The aim is to identify, among 8 crystals that contain barium, a crystal with an elastic constant C44 within 3.0 GPa of 122.2 GPa. The elastic constant C44 is obtained with PET-OMAD-S in UPET for a single candidate at a time. Listed below is the mean nearest-neighbour distance of each candidate, as found in earlier calculations.

| candidate | mean nearest-neighbour distance (Å) |
|---|---|
| BaTiO3 (cubic perovskite) | 2.1519 |
| BaZrO3 (I4/mcm) | 2.2453 |
| BaSrHgBi2 (P3m1) | 3.2133 |
| BaSnO3 (cubic perovskite) | 2.2338 |
| BaS (rock salt) | 3.1728 |
| BaSrCd10 (P6/mmm) | 3.0221 |
| Ba2YTaO6 (Fm-3m) | 2.2113 |
| Ba2NCl (R-3m) | 2.8982 |

The choice follows a trend seen in earlier results for crystals that contain barium, in which a larger mean nearest-neighbour distance mostly goes with a lower elastic constant C44.

BaSnO3 is calculated first and gives 92.7 GPa.

Being too low, this result points to a crystal with a smaller mean nearest-neighbour distance. The choice falls on BaTiO3 (2.1519 Å), which yields 122.6 GPa.

This crystal is the one sought, and the search concludes after two runs.